Screening crystals of space group P4/mmm for a given Young's modulus

Search over 14 crystals of space group P4/mmm for a Young's modulus of 100 GPa, within 6 GPa. Method: SevenNet-l3i5. Program: SevenNet. One candidate per run. Earlier calculations give the mean nearest-neighbour distance of each candidate:

```json
[
  {"candidate": "Ca6SiGeO2", "mean nearest-neighbour distance (Å)": 2.5549},
  {"candidate": "CrAl5CuW", "mean nearest-neighbour distance (Å)": 2.6459},
  {"candidate": "Sr2TaFeO6", "mean nearest-neighbour distance (Å)": 2.1279},
  {"candidate": "Co2NiSn", "mean nearest-neighbour distance (Å)": 2.6267},
  {"candidate": "Ba2CeNbO6", "mean nearest-neighbour distance (Å)": 2.2706},
  {"candidate": "Ba2AlSbO6", "mean nearest-neighbour distance (Å)": 2.1583},
  {"candidate": "Ca2ZnCdS4", "mean nearest-neighbour distance (Å)": 2.7742},
  {"candidate": "Sr2NbAsO6", "mean nearest-neighbour distance (Å)": 2.1692},
  {"candidate": "Ca2ZrSnO6", "mean nearest-neighbour distance (Å)": 2.2155},
  {"candidate": "Sr2CaHf3O9", "mean nearest-neighbour distance (Å)": 2.2304},
  {"candidate": "Sr2SbCl", "mean nearest-neighbour distance (Å)": 3.0378},
  {"candidate": "MnFe2Ni9", "mean nearest-neighbour distance (Å)": 2.4910},
  {"candidate": "Ba2SrNb3O9", "mean nearest-neighbour distance (Å)": 2.2291},
  {"candidate": "BaSrTa2O6", "mean nearest-neighbour distance (Å)": 2.2111}
]
```

For crystals of space group P4/mmm, earlier results indicate that the Young's modulus is mostly lower where the mean nearest-neighbour distance is larger. The search uses this to decide which candidate to try. Starting with Sr2NbAsO6 gives a Young's modulus of 164 GPa. Above the target. A larger mean nearest-neighbour distance is needed, so MnFe2Ni9 comes next, with 2.4910 Å. Its result is 198 GPa. For MnFe2Ni9, the value moved the wrong way. The mean nearest-neighbour distance is not the only factor. The search goes on. To lower the result, we selected a crystal with a larger mean nearest-neighbour distance: Sr2SbCl, at 3.0378 Å. Its calculation yields 28 GPa. By a straight line through the two latest results, the target lies near a mean nearest-neighbour distance of 2.8062 Å. Ca2ZnCdS4 is closest among the rest, at 2.7742 Å, and gives 83 GPa. Linear estimate: a mean nearest-neighbour distance of about 2.6927 Å. Nearest remaining candidate: CrAl5CuW, with 2.6459 Å. Result: 104 GPa. This is the one that was looked for, with the target of 100 GPa met.